Calculations with rev-vdW-DF2 in VASP 6.6.1 were used to find the strain along [010] under uniaxial stress at which the volume per atom of Ge4Se3S (P2_1) is 23.00 Å³, within 0.03 Å³. There are no runs outside -2.4, -1.2, 0, +1.2 and +2.4 %, so intermediate settings cannot be checked.

Starting at 0 % gives 22.80 Å³. Current result: too low. Stretching a crystal usually gives it more volume, so the correction points one way, and +1.2 % is the next run. It gives 22.93 Å³. From a linear estimate the target lies at about +1.8 %, so next is +2.4 %, the closest available. It gives 23.06 Å³. The target of 23.00 Å³ falls between the results for +1.2 % and +2.4 %, which are adjacent settings, and both miss it by more than the tolerance. Best available: +2.4 %, giving 23.06 Å³. A straight line between the two reaches the target near +1.8 %.